Here we ask which of 12 crystals of space group I-4m2 comes within 0.800 Å³ of a volume per atom of 31.016 Å³. Calculations with optB88-vdW in CP2K are run for one candidate after another. We already know the mean atomic mass of all candidates, as the following table shows.

```
candidate   mean atomic mass (u)
Hf2TiSiO8                   46.7
Sc2GeTe4                    96.1
GeSb2S4                     63.5
Cd5TeSe4                   100.6
Ga2In3As5                   85.9
GeSb2Te4                   118.1
Al2GaP3                     36.1
Si5C                        25.4
LuScAs2O8                   41.5
AlIn2Sb2As                  95.8
AlIn2Sb2P                   88.5
SnBiSbS4                    82.5
```

Earlier results show that, for crystals of space group I-4m2, the volume per atom is mostly larger where the mean atomic mass is higher. This is the rule we use to pick candidates.

The search opens with GeSb2S4, whose calculated volume per atom is 24.384 Å³.

Too low. The next candidate should have a higher mean atomic mass, so we pick AlIn2Sb2P, with 88.5 u, and get 31.101 Å³.

This crystal matches the target of 31.016 Å³, so the search ends after two runs.